# Search over pressure for a target volume per atom in ZnSe (zinc blende)

For ZnSe (zinc blende), runs with Stillinger-Weber in LAMMPS 22 Jul 2025 search for the pressure that brings the volume per atom to 22.57 Å³, within 0.03 Å³. Runs are possible only at 0, 0.5, 1 and 1.5 GPa.

At 0 GPa, the first run gives 22.77 Å³. So far the result is too high. Because pressure lowers the volume per atom, the search turns to 1 GPa. The run there gives 22.42 Å³. Drawing a straight line through the last two points puts the target near 0.57 GPa, so 0.5 GPa comes next and gives 22.59 Å³. The target of 22.57 Å³ is met within the tolerance, and the search is complete after three runs.